Finding the biaxial strain in the (001) plane at which ScAs (rock salt) has the desired product of resistivity and mean free path

For ScAs (rock salt), the biaxial strain in the (001) plane is sought at which the product of resistivity and mean free path equals 35.52 ×10⁻¹⁶ Ω m² to within 0.30 ×10⁻¹⁶ Ω m². The calculations use PBEsol in the unnamed code. The runs are restricted to the settings -2.4, -1.2, 0, +1.2 and +2.4 %. Intermediate values cannot be computed.

At 0 %, the first calculation yields 37.40 ×10⁻¹⁶ Ω m². Too high. With one run only, the direction is unclear, and a second run at -1.2 % is made. It yields 35.51 ×10⁻¹⁶ Ω m². The target is 35.52 ×10⁻¹⁶ Ω m², and this result falls within the tolerance. The search ends after two runs.